**Selection of a crystal with a given Debye temperature from crystals of four elements**

A Debye temperature of 385.3 K, within 20.0 K, is looked for among 14 crystals of four elements. Candidates are calculated singly with PET-OMat-S in UPET.

From earlier calculations, the following values of volume per atom are available for the candidates:

```
candidate,volume per atom (Å³)
GaIn2AuSb4 (R3m),33.1
VW2CN2 (Amm2),9.9
Ag4SiGeS6 (P1),22.3
Ta2Nb2WSi5 (R-3m),16.9
Al8GaInAs10 (Cm),24.1
Cu2WSnO6 (R-3),11.4
AlB2AsP2 (I-4m2),15.3
YMgAuPb (F-43m),23.7
TaCoAgRu (Pmmm),14.6
NbCrW2N4 (P3m1),10.1
MgTi4CoO8 (F-43m),11.1
VWSi3Ge (P4mm),13.7
La2AlGaNi8 (P-6m2),15.0
K4MgAsP (R3m),38.5
```

The candidates were chosen with the help of a trend seen in earlier results for crystals of four elements: where the volume per atom is larger, the Debye temperature is mostly lower.

A first calculation for GaIn2AuSb4 yields 143.4 K.

Since the value is too low, a smaller volume per atom is looked for. Ag4SiGeS6 (22.3 Å³) is chosen and gives 221.7 K.

Too low a value is found, so the search moves to a smaller volume per atom. For TaCoAgRu, with 14.6 Å³, 387.2 K is obtained.

With this, the sought crystal is found, and no further candidates were calculated.